**Selection of crystals of space group I4/mmm by maximum atomic orbital moment**

The question was which of 10 crystals of space group I4/mmm had a maximum atomic orbital moment of 0.022 μB, within 0.003 μB. The maximum atomic orbital moment was calculated for one candidate at a time with PBEsol+SOC in VASP 6.6.1. The calculations used structures previously relaxed with r2SCAN. Values of maximum atomic spin moment from earlier calculations were available for all candidates and are given below.

| candidate | max. spin moment of an atom (μB) |
|---|---|
| MnCo5Pd2 | 3.3 |
| Ba2Fe2Se2OF2 | 3.4 |
| FeCo4Ni4 | 2.6 |
| Ba2Fe2Se2Br2O | 3.4 |
| VPb2O4 | 0.9 |
| Ti3Cu4 | 0.3 |
| Fe2NiPt5 | 3.1 |
| Ti3Co4 | 1.4 |
| MnCo5Ni2 | 2.9 |
| MnCo5Pt2 | 3.1 |

Among crystals of space group I4/mmm, a larger maximum atomic spin moment had mostly gone with a larger maximum atomic orbital moment in earlier results. The choice was guided by this.

1. The search began with Ti3Cu4, which gave 0.003 μB.
2. A candidate with a larger maximum atomic spin moment was needed because the result was too low. VPb2O4, with 0.9 μB, gave 0.009 μB.
3. To raise the value, Ti3Co4 was calculated next, its maximum atomic spin moment being 1.4 μB and thus larger. The result was 0.068 μB.

After three runs, the search ended without a match. The results so far and the rule that guided the search placed the maximum atomic spin moment of the wanted crystal between 0.9 μB and 1.4 μB, but none of the untried candidates fell in that range. The closest result was that of VPb2O4, at 0.009 μB.